### A crystal with a chosen mean nearest-neighbour distance, picked from crystals of four elements

Among 10 crystals of four elements, which one has a mean nearest-neighbour distance of 2.64 Å, within 0.02 Å? LDA calculations in CP2K 2026.2 are run for one candidate at a time.

The mean atomic mass is known for all candidates and is given here.

```
candidate   structure  mean atomic mass (u)
Cu2HgSiTe4       Aem2                108.27
Zn2GePbP4         I-4                 66.81
AlGePbH          P3m1                 76.95
GaInCu2Se4        I-4                 78.44
AlGaSbAs           Pm                 73.35
AlGa2As2P          C2                 57.87
Si2GeSn3N8         Cm                 42.64
In7SbAs5P         R3m                 95.08
Hg4Te2SeS       P-42m                146.07
ZnHgSeS          P3m1                 94.25
```

Trend for crystals of four elements: higher mean atomic mass, mostly larger mean nearest-neighbour distance. Used to guide the search. Run 1 is In7SbAs5P. Its mean nearest-neighbour distance comes out as 2.61 Å. Too low, so the search moves to a higher mean atomic mass. Cu2HgSiTe4 has 108.27 u and gives 2.57 Å. The result for Cu2HgSiTe4 moved away from the target, against the rule of thumb. So the mean atomic mass is not all that counts. The search goes on. To raise the result, we chose Hg4Te2SeS, whose mean atomic mass is higher (146.07 u). This gives 2.63 Å. This is the one that was looked for, with the target of 2.64 Å met.